## On the dependence of the volume per atom of SiC (zinc blende) on biaxial strain in the (001) plane

This section determines the biaxial strain in the (001) plane at which SiC (zinc blende) attains a volume per atom of 10.642 Å³, within 0.010 Å³, using PBE calculations carried out in VASP. Calculations are available at -1, -0.5, 0, +0.5 and +1 % and at no other settings.

Starting at 0 % gives a value of 10.499 Å³. With the current result too low, the next step follows from the fact that stretching a crystal usually gives it more volume. That step is +1 %, and its value is 10.638 Å³. Since this falls within the tolerance, the search is complete.